Matching a required ionisation energy within films with (001) faces

The task is to find, among 11 films with (001) faces, one whose ionisation energy is 6.27 eV within 0.09 eV. The ionisation energy comes from PBE+D3 calculations in CP2K, run for one candidate at a time. Before these calculations, the structures had been relaxed with PBEsol. For each candidate, the band gap from earlier calculations is as follows.

```
candidate      crystal structure    film  band gap (eV)
Al2O3(001)                  C2/m  10.9 Å           2.70
MgSiO3(001)                 C2/c   7.4 Å           3.01
KCl(001)               rock salt  12.5 Å           5.09
Na3PS4(001)                I-43m   6.9 Å           2.60
Mg2ZnO3(001)                Immm  17.9 Å           1.38
LaGaO3(001)                 Pnma   8.3 Å           2.67
Mg5Zn2O7(001)               C2/m  13.2 Å           1.97
BaCl2(001)                  Pnma  18.7 Å           5.11
BaI2(001)                   Pnma  21.1 Å           3.52
Hg2P3Cl(001)                C2/c  11.2 Å           0.35
LiAlO2(001)             P4_12_12   4.7 Å           3.54
```

Among films with (001) faces, a larger band gap has mostly gone with a higher ionisation energy in earlier results, so the next candidate is chosen accordingly.

Starting with Hg2P3Cl(001), the calculated ionisation energy is 5.12 eV. The result is below the target, so I moved to a crystal with a larger band gap, namely Mg5Zn2O7(001) at 1.97 eV. It gives 4.37 eV. Mg5Zn2O7(001) broke the rule of thumb and moved the result away from the target, so more than the band gap is involved. The search continues. To bring the value up, the next candidate has a larger band gap: BaCl2(001) (5.11 eV). The result is 6.61 eV. From the last two results, the linear estimate is a band gap of about 4.63 eV. Among those left, KCl(001) is nearest with 5.09 eV. It gives 6.26 eV. This is close enough to 6.27 eV, and the search ends here after four runs.